Search among films that contain nitrogen for a given minimum direct gap

Which of 13 films that contain nitrogen has a minimum direct gap of 3.996 eV, within 0.100 eV? The minimum direct gap is calculated with PBEsol in VASP, one candidate at a time.

Known mean nearest-neighbour distance of the candidates, from earlier calculations, is listed below.

```
candidate	crystal structure	film	mean nearest-neighbour distance (Å)
ZnSiN2(010)	Pna2_1	9.4 Å	1.78
Sc5InN6(100)	C2/m	9.6 Å	2.11
Al2PN(11-20)	R3m	3.5 Å	1.93
In2PN(11-20)	P3m1	9.5 Å	2.22
Y2Si3N4O3(100)	P-42_1m	7.6 Å	1.73
Zr2N2O(001)	Pnma	4.2 Å	1.97
YScAl2N4(11-20)	R-3m	6.2 Å	1.95
Al5Ga2N7(110)	–	11 Å, Ga at the surface	1.87
Y2AlInN4(11-20)	P3m1	7.2 Å	2.03
ScAlInN3(11-20)	P3m1	6.2 Å	2.01
Si2N2O(110)	Cmc2_1	18.8 Å	1.66
Sr4MgZnN4(100)	Cmmm	8.1 Å	2.15
TiAlN2(11-20)	P3m1	6.3 Å	1.86
```

Among films that contain nitrogen, a larger mean nearest-neighbour distance has mostly gone with a smaller minimum direct gap in earlier results, and the choice follows this.

1. The first candidate is Al2PN(11-20). Its minimum direct gap comes out at 2.805 eV.
2. The result falls short, so the search moves to a smaller mean nearest-neighbour distance: ZnSiN2(010) (1.78 Å) yields 2.696 eV.
3. ZnSiN2(010) goes the wrong way despite its mean nearest-neighbour distance. Other factors count too, and the search continues. To bring the value up, Si2N2O(110) follows, whose mean nearest-neighbour distance of 1.66 Å is smaller. Result: 3.956 eV.

This is the crystal the search was for, and no further candidate is checked.